Calculations with PBE in VASP 6.6.1 are used to determine the pressure at which the lattice parameter c of PbSb2O6 (R-3m) equals 11.240 Å, within a tolerance of 0.007 Å. Runs are available at 0, 1.5, 3 and 4.5 GPa and at no other settings.

A first calculation is made at 0 GPa. The result is 11.284 Å. The value obtained so far is too high. Since pressure usually shortens the lattice parameters, the next run uses 3 GPa, which gives 11.194 Å.

A straight line through the last two runs reaches the target at about 1.5 GPa. The nearest available setting is 1.5 GPa, which gives 11.237 Å. Since this is within the tolerance, the search is complete.